## Dependence of the volume per atom of KN3 (I4/mcm) on biaxial strain in the (001) plane

The target is a volume per atom of 28.187 Å³ ± 0.080 Å³ for KN3 (I4/mcm). The biaxial strain in the (001) plane is varied, and each setting is evaluated with PBEsol in SIESTA 5.4.2. Only the settings -1.5, -0.75, 0, +0.75 and +1.5 % can be used for the runs.

The search was started at 0 %, where a value of 27.332 Å³ was obtained. As the result is too low and stretching a crystal usually gives it more volume, the search was moved accordingly. With +0.75 %, 27.739 Å³ was obtained. A straight line through the last two runs reaches the target at about +1.58 %. The nearest available setting, +1.5 %, gave 28.157 Å³. The required value of 28.187 Å³ is reproduced within the tolerance. No further settings were tried.